At which biaxial strain in the (001) plane does SnPbSeS (Pm) reach a minimum direct gap of 0.857 eV, within 0.007 eV? We answer this with rev-vdW-DF2 calculations in Quantum ESPRESSO. Only the settings -3, -2, -1 and 0 % are available for runs.

We start at −2 % and obtain 0.791 eV. This lies below the target. A second run at 0 % sets the direction and gives 0.873 eV. The target lies between the results at −2 % and 0 %, so the next run is at −1 %. It gives 0.855 eV. This lies within the tolerance of the target, so the search ends after three runs.